Finding the pressure that gives Al12CuRu (Amm2) a chosen mean nearest-neighbour distance

At which pressure does the mean nearest-neighbour distance of Al12CuRu (Amm2) reach 2.56 Å, within 0.01 Å? This section answers the question with PBEsol calculations in VASP 6.6.1. Keep in mind that the settings are fixed in advance. Only 0, 2.5, 5 and 10 GPa can be used.

We start at 2.5 GPa. This gives 2.54 Å. To correct a value that is too low, we use the fact that pressure usually brings the atoms closer together. This leads to 0 GPa, and the run gives 2.56 Å. With this result close enough to 2.56 Å, the search ends after two runs.